The question is which biaxial strain in the (001) plane brings the volume per atom of TiO2 (I4_1/amd) to 11.69 Å³ within 0.01 Å³. It is answered by runs with CHGNet 0.3.0 in the chgnet package. The available settings are limited to -1.5, -0.75, 0, +0.75 and +1.5 %.

The first run, at 0 %, gives 11.72 Å³.
So far the value is too high. It is known that stretching a crystal usually gives it more volume. This points to -0.75 % as the next setting. The result is 11.69 Å³.
This is within the tolerance. The search ends.